The study seeks the biaxial strain in the (001) plane at which In3Ni2Pd (Cmmm) has a mean nearest-neighbour distance of 2.671 Å, within 0.001 Å. We run r2SCAN in VASP to find it. Runs are available at 0, +1, +2 and +3 % and at no other setting.

At 0 %, the first calculation yields 2.659 Å. The value so far is too low. Since stretching a crystal usually moves its atoms apart, the search moves to +1 %, which gives 2.665 Å. A straight line through the last two runs reaches the target at about +2.0 %. The nearest available setting, +2 %, gives 2.671 Å. This falls inside the tolerance, and no further run is needed.